### Finding a crystal with a set band gap among films with (10-11) faces

The task was to find, among 10 films with (10-11) faces, one whose band gap was 0.53 eV within 0.10 eV. Candidates were calculated one at a time with PBEsol in VASP.

Each candidate's mean nearest-neighbour distance, taken from earlier calculations, is given in the table.

\begin{tabular}{lrrr}
\hline
candidate & crystal structure & film & mean nearest-neighbour distance (Å) \\
\hline
La2O3(10-11) & P-3m1 & 11.8 Å & 2.27 \\
Al4Ag(10-11) & R-3m & 5.0 Å & 2.60 \\
Fe2Ni(10-11) & CdI2 type & 7.9 Å & 2.38 \\
Sc2O3(10-11) & R-3c & 4.4 Å & 1.99 \\
GeSb2Te4(10-11) & R-3m & 3.7 Å & 2.88 \\
NaNbO3(10-11) & R-3 & 8.9 Å & 1.96 \\
CaZn2P2(10-11) & P-3m1 & 6.1 Å & 2.42 \\
CaZn2Sb2(10-11) & P-3m1 & 6.8 Å & 2.71 \\
Mg3Cd(10-11) & P6\_3/mmc & 11.0 Å & 3.03 \\
SnP3(10-11) & R-3m & 5.4 Å & 2.31 \\
\hline
\end{tabular}

We relied on a trend seen earlier for films with (10-11) faces, where those with a larger mean nearest-neighbour distance mostly had a smaller band gap.

1. The band gap of NaNbO3(10-11), the first candidate, was 3.81 eV.
2. Since the result was too high, we chose GeSb2Te4(10-11), with a larger mean nearest-neighbour distance of 2.88 Å. It gave 0.00 eV.
3. Following a straight line through the last two points to a mean nearest-neighbour distance of about 2.75 Å, we chose CaZn2Sb2(10-11) (2.71 Å). The result was 0.48 eV.

That matched the target of 0.53 eV, so the search stopped after three runs.